Tuning the lattice parameter a of LiC (Immm) by pressure

This search looks for the pressure that gives LiC (Immm) a lattice parameter a of 3.53 Å, within 0.01 Å. All runs use PBE+D3 in SIESTA. Calculations can be done for 0, 2, 4 and 8 GPa and for no other settings.

Starting point: 8 GPa. Result: 3.35 Å.

Current value: too low. Since pressure usually shortens the lattice parameters, the search moves toward 2 GPa. The run at 2 GPa gives 3.50 Å.

By a straight line through the last two results, the target lies near 0.8 GPa. 0 GPa is the closest setting available. It yields 3.57 Å.

No setting reaches the target of 3.53 Å. The neighbouring settings 0 GPa and 2 GPa give results on either side of it. Neither result is within the tolerance. The closer one is 2 GPa, with 3.50 Å. A straight line between the two results reaches the target at about 1.1 GPa.

Below is the full list of runs, kept in the order they were made.

| pressure (GPa) | a (Å) |
|---|---|
| 8 | 3.35 |
| 2 | 3.50 |
| 0 | 3.57 |